**Finding the strain along [100] under uniaxial stress that gives Na2NiO2 (Immm) the wanted band gap**

Using r2SCAN in the unnamed plane-wave code, we look for the strain along [100] under uniaxial stress at which Na2NiO2 (Immm) reaches a band gap of 1.166 eV, allowing 0.004 eV either way. Runs can only be done at the following settings: 0, +1, +2 and +3 %.

The first result, at 0 %, is 1.253 eV.

With the first run at one end of the range and its value too high, the remaining choices all lie on one side. Running +1 % gives 1.224 eV.

A straight line through the last two runs reaches the target at about +3.0 %. The nearest available setting is +3 %, which gives 1.164 eV.

This falls inside the tolerance, so the search is finished.